**Finding the isotropic strain that gives C (I4_132) its target shortest interatomic distance**

We want the isotropic strain at which the shortest interatomic distance of C (I4_132) comes to 1.493 Å, give or take 0.009 Å. Calculations with PBEsol in the unnamed code should tell us. The settings available for runs are -2.8, 0, +0.94, +1.01, +1.48 and +4.74 %, and only those.

We start at −2.8 % and get 1.411 Å. So far the result is too low. We know that stretching the lattice lengthens the bonds, so that points to 0 % as the next setting. It gives 1.451 Å.

From the last two runs, a linear estimate lands at about +2.940 %. The closest setting we can use is +1.48 %. Result: 1.473 Å. We are heading the right way, just not far enough yet. At +4.74 % the result is 1.520 Å. Bottom line: no available setting meets the tolerance. The results for neighbours +1.48 % and +4.74 % sit on either side of 1.493 Å. The nearer one is +1.48 %, at 1.473 Å, and a straight-line fit between the two reaches the target at about +2.867 %.